Calculations at the Buckingham level in LAMMPS 22 Jul 2025 were used to locate the biaxial strain in the (010) plane at which TiO2 (Pbcn) attains a strain normal to the plane of 0.901 %, to within 0.090 %. Runs can be carried out only at -1, -0.5, +0.5 and +1 %, with no intermediate settings.

The first run, at +1 %, gives -0.875 %. So far the value is too low. It is known that a crystal that is stretched in a plane usually gets thinner across it, and the search therefore continues with +0.5 %, for which we obtain -0.450 %. A straight line through the last two runs reaches the target at about -1.09 %. The nearest available setting is -1 %, which gives 0.927 %. This agrees with the target of 0.901 % within the tolerance, and the search therefore ends here.